We look for the crystal among 13 tin-doped crystals that contain arsenic whose substitution energy is 1.5 eV, within 0.1 eV, and calculate the substitution energy of one candidate at a time with PET-OMat-S in UPET. The following table reports the change in volume per atom of each candidate as known from earlier calculations.

```
candidate    crystal structure                      defect  change in volume (%)
Al4SbAs3                 P-43m  Sn-doped, cell of 32 atoms                  0.45
Ga7Sb6As                   R3m  Sn-doped, cell of 42 atoms                 -0.04
Na2Mn2SbAs                P4mm  Sn-doped, cell of 24 atoms                  1.11
Al3Ga3As4P2               P3m1  Sn-doped, cell of 36 atoms                  1.64
Al2In4SbAs5                 Cm  Sn-doped, cell of 24 atoms                  2.76
Al3SbAs2                  Imm2  Sn-doped, cell of 30 atoms                  0.24
Ga2SbAs                    R3m  Sn-doped, cell of 32 atoms                 -0.12
AlGa4As5                   R3m  Sn-doped, cell of 30 atoms                  1.99
Al3GaInAs5                 R3m  Sn-doped, cell of 40 atoms                  0.16
Na2LiGaAs2                Cmce  Sn-doped, cell of 24 atoms                  2.88
B5Sb2AsP2                  R3m  Sn-doped, cell of 30 atoms                 -0.11
Al3GaSb2AsP                 Pm  Sn-doped, cell of 32 atoms                  0.19
AlInAsP                   Pmm2  Sn-doped, cell of 32 atoms                  1.69
```

The choice follows a trend from earlier results for tin-doped crystals that contain arsenic: those with a larger change in volume per atom mostly have a higher substitution energy.

The first candidate is Sn-doped Al3GaInAs5, and its substitution energy is 0.4 eV. Since the value is too low, the search moves to Sn-doped Na2LiGaAs2, whose change in volume per atom is larger at 2.88 %. Its result is 1.5 eV. This crystal fits the target of 1.5 eV, and the search concludes after two runs in total.